The question is which pressure gives MgHgTe2 (I-42d) a minimum direct gap of 1.935 eV, allowing 0.010 eV. It is settled by DD-RSH-CAM calculations in VASP. All structures were first relaxed with r2SCAN. Of all possible settings, only 0, 1, 2 and 3 GPa are covered by calculations.

The first run, at 1 GPa, gives 1.839 eV.

This is too low. A single run does not show which way to go, so a second run is made at 3 GPa. It gives 2.026 eV.

On a straight line through the previous two results the target falls at about 2.0 GPa. Running at 2 GPa, the nearest setting, gives 1.936 eV.

The search is complete after three runs, since the result lies within the tolerance.